Search for a prescribed minimum optical phonon frequency among crystals of space group R3m that contain phosphorus

Among 8 crystals of space group R3m that contain phosphorus, we seek one with a minimum optical phonon frequency of 54 cm⁻¹ ± 2 cm⁻¹, computing candidates in turn with PET-MAD-S 1.6 using UPET. The bulk modulus of each candidate is known from earlier calculations, as listed below.

```
candidate,bulk modulus (GPa)
B5SbAsP3,149.2
InBPN,135.8
Al5SbAsP3,70.3
HfZnP2,70.1
In5SbAsP3,57.9
Ga7AsP6,75.8
Ga5SbAsP3,67.9
Al3Ga2As3P2,71.2
```

The choice is guided by earlier results for crystals of space group R3m that contain phosphorus: those with a higher bulk modulus mostly have a higher minimum optical phonon frequency.

The calculation begins with Al5SbAsP3 and yields 51 cm⁻¹.

This is too low, so a crystal with a higher bulk modulus follows: Al3Ga2As3P2 (71.2 GPa), giving 53 cm⁻¹.

The search stops here: this is the crystal sought.